Worked exercise: from a list of 11 films with (010) faces, identify one with a minimum direct gap of 1.887 eV, give or take 0.070 eV. The calculations use r2SCAN in VASP and are done one by one.

From earlier calculations, the mean nearest-neighbour distance of each candidate is already known, as listed below.

| candidate | crystal structure | film | mean nearest-neighbour distance (Å) |
|---|---|---|---|
| Sr3P4(010) | Fdd2 | 4.3 Å | 2.578 |
| Sn2Pb3S5(010) | C2/m | 5.8 Å | 2.603 |
| MgV2O6(010) | C2/m | 3.5 Å | 1.723 |
| ZnInAgTe3(010) | Cm | 6.7 Å | 2.663 |
| ZnCdSe2(010) | Pmc2_1 | 7.2 Å | 2.496 |
| Al2In2BP5(010) | Cm | 3.8 Å | 2.170 |
| CdP2(010) | Pna2_1 | 8.2 Å | 2.313 |
| Al4AsP3(010) | Cm | 7.9 Å | 2.340 |
| Li5AlO4(010) | Pmmn | 6.4 Å | 1.809 |
| AlB2N3(010) | Cc | 8.0 Å | 1.505 |
| Al2PN(010) | Cm | 10.4 Å | 1.974 |

Earlier results for films with (010) faces show that those with a larger mean nearest-neighbour distance mostly have a smaller minimum direct gap. We use this to guide the choice.

1. Take ZnInAgTe3(010) first. Its calculated minimum direct gap is 1.349 eV.
2. To bring the value up, we move to Al4AsP3(010), whose mean nearest-neighbour distance of 2.340 Å is smaller. Its result is 1.869 eV.

This crystal is therefore the one we wanted, found after two runs.